# Which pressure brings MgAg (CsCl type) to the wanted Fermi velocity

Here is how I looked for the pressure that brings the Fermi velocity of MgAg (CsCl type) to 12.94 ×10⁵ m/s, within 0.01 ×10⁵ m/s. All runs used PBEsol in VASP 6.6.1. Keep in mind that the calculations can only be done at 0, 2.5, 5 and 10 GPa.

First I tried 0 GPa and got 12.69 ×10⁵ m/s.

Because the starting run was at the edge of the settings and fell short, the candidates narrowed to one side. Running 5 GPa gave 12.83 ×10⁵ m/s.

A straight line through the last two runs reaches the target at about 8.9 GPa. The nearest setting available is 10 GPa, which gave 12.94 ×10⁵ m/s.

With that, the target of 12.94 ×10⁵ m/s is met within the tolerance, and the search is done.